Calculations with SevenNet-l3i5 in SevenNet, one candidate at a time, look for a bulk modulus of 99 GPa within 3 GPa among 11 crystals of space group C2/c that contain oxygen.

Each candidate's formation energy is already known from earlier calculations:

```
candidate  formation energy (eV/atom)
LuScTi2O7                     −3.3415
MgTeH2O5                      −1.3332
LaYSi2O7                      −3.1918
CdSi2SnO6                     −2.1062
CaCdSi2O6                     −2.5433
LuYSi2O7                      −3.2471
SbAsO5                        −1.2207
ZrHf3O8                       −3.4512
Ca2In2O5                      −2.0431
LuTiSi2O7                     −2.9961
Ga2Ge2O7                      −1.7167
```

In earlier results for crystals of space group C2/c that contain oxygen, formation energies and bulk moduli mostly move in opposite directions: a higher formation energy usually means a lower bulk modulus. This guides the choice.

ZrHf3O8 first. Its bulk modulus comes out as 167 GPa. The result is too high, which points to a higher formation energy. The next candidate is therefore Ca2In2O5, with a formation energy of −2.0431 eV/atom, and it gives 101 GPa. This crystal is the one looked for, and the search ends here.